The density of Ba2HfTiO6 (P4/mmm) is to reach 7.598 g/cm³ within 0.010 g/cm³. The biaxial strain in the (110) plane needed is found by calculations with PBEsol in VASP. Runs are possible only at -2.4, -1.6, -0.8 and 0 %.

At -0.8 % the value is 7.434 g/cm³. It is known that stretching a crystal usually lowers its density. With the value too low, this favours -1.6 %, which gives 7.516 g/cm³.

By a straight line through the last two runs, the target lies at about -2.40 %. Run at -2.4 %, the nearest available: 7.599 g/cm³. That matches 7.598 g/cm³ within tolerance, and the search stops here, after three runs.

Each run above, listed in sequence:

\begin{tabular}{lr}
\hline
strain (\%) & density (g/cm³) \\
\hline
-0.8 & 7.434 \\
-1.6 & 7.516 \\
-2.4 & 7.599 \\
\hline
\end{tabular}